The question is which of 11 crystals that contain zinc reaches an onset of strong absorption of 5.423 eV to within 0.100 eV. Candidates are calculated one after another with PBEsol in VASP. The table below lists the minimum direct gap of each candidate, taken from earlier calculations.

| candidate | structure | minimum direct gap (eV) |
|---|---|---|
| Mg3ZnS4 | P-43m | 2.86 |
| ZnSnP2 | I-42d | 0.82 |
| Mg4ZnHgO6 | P-3m1 | 1.17 |
| ZnS | P6_3mc | 2.12 |
| InGaZnO4 | R3m | 1.16 |
| Zn4SiGeO8 | I-4 | 2.39 |
| ZnSiN2 | Pna2_1 | 3.61 |
| ZnSiO3 | R3c | 3.67 |
| ZnCuAgSiSe4 | I-4 | 0.27 |
| ZnGeO3 | R3c | 1.66 |
| ZnCu2GeS4 | I-42m | 0.44 |

For crystals that contain zinc, previous results show that the onset of strong absorption is mostly higher where the minimum direct gap is larger. The next candidate is chosen with this in mind.

The search starts with ZnCu2GeS4, which gives 1.523 eV. Below target. Next: ZnSiO3, larger minimum direct gap (3.67 eV). Result: 5.396 eV. This crystal meets the target of 5.423 eV, which concludes the search after two runs.